The mean nearest-neighbour distance of crystals that contain gallium and a search for a chosen value

Here we search 9 crystals that contain gallium for one whose mean nearest-neighbour distance comes to 2.619 Å within 0.030 Å. Calculations with WC in SIESTA are run for one candidate at a time.

The mean atomic mass is already known for every candidate and is listed in the table below.

\begin{tabular}{lrr}
\hline
candidate & structure & mean atomic mass (u) \\
\hline
Al2GaP3 & P3m1 & 36.1 \\
Li3AlGa2S5O & Cm & 30.3 \\
AlGaAsP & R3m & 50.7 \\
Al2Ga3InN6 & Cm & 38.5 \\
Ga3As2N & Imm2 & 62.2 \\
Al2GaInO6 & R3 & 33.5 \\
GaSb2P3 & P-6m2 & 67.7 \\
GaInSbAs & R3m & 95.3 \\
GaFe3 & Cu3Au type & 59.3 \\
\hline
\end{tabular}

Among crystals that contain gallium, earlier results show that the mean nearest-neighbour distance is mostly larger when the mean atomic mass is higher. This guided which candidate we tried. The calculation for Li3AlGa2S5O, the first candidate, gives 2.269 Å. That lies below the target, so we move to GaFe3, which has a higher mean atomic mass of 59.3 u. The calculation gives 2.558 Å. Drawing a straight line through the last two results, we expect the target near a mean atomic mass of 65.4 u. The closest remaining candidate is GaSb2P3 (67.7 u), which yields 2.625 Å. This is the crystal we were looking for, so the search ends here after three runs.